Target: a density of 14.20 g/cm³ for VW4N5 (I4/m), within 0.01 g/cm³. The pressure is varied, and each run is calculated with MACE-MPA-0 in MACE. Only the settings 0, 1.5, 3 and 4.5 GPa are accessible to the calculations.

Starting at 4.5 GPa, the result is 14.33 g/cm³.

The current value is too high, and pressure raises the density. The search therefore moves to 1.5 GPa, which yields 14.20 g/cm³. This lies within the tolerance, and the search is complete.